This section searches 12 crystals of space group R3m for one whose elastic constant C33 is 151.40 GPa, within 10.00 GPa. Each candidate is calculated separately with PET-OMat-S in UPET 0.3.1.

The volume per atom of each candidate, known from earlier calculations, is listed in the following table.

```
candidate    volume per atom (Å³)
GaBAsN                     13.143
InAuTeSe                   32.096
Al2In3P4N                  21.997
Co3Ni3Pt                   11.760
Hf2NbMoC4                  11.664
TiTa2Nb2N5                 10.686
Hg5TeSeS3                  29.604
Cr3PO7                     11.999
Ga6InSb4As3                28.253
LiFe3Co3Ge4                12.592
MnGaPtOs                   14.357
Hg2TeSe                    33.889
```

Previous results for crystals of space group R3m show volume per atom and elastic constant C33 varying in opposite directions in most cases, those with a larger volume per atom having a lower elastic constant C33. This was used to direct the search.

The search begins with LiFe3Co3Ge4, which gives 265.95 GPa.

Since the result is too high, MnGaPtOs is chosen next for its larger volume per atom of 14.357 Å³. Its calculated value is 352.53 GPa.

For MnGaPtOs, the value departs from the target against the expected trend. This shows that other factors besides the volume per atom play a part. The search continues. To lower the result, a candidate with a larger volume per atom is selected: Ga6InSb4As3 (28.253 Å³), giving 98.56 GPa.

The value falls short of the target. The next candidate therefore has a smaller volume per atom: Al2In3P4N, at 21.997 Å³, which gives 150.71 GPa.

As the result lies within the tolerance, the search ended with this crystal.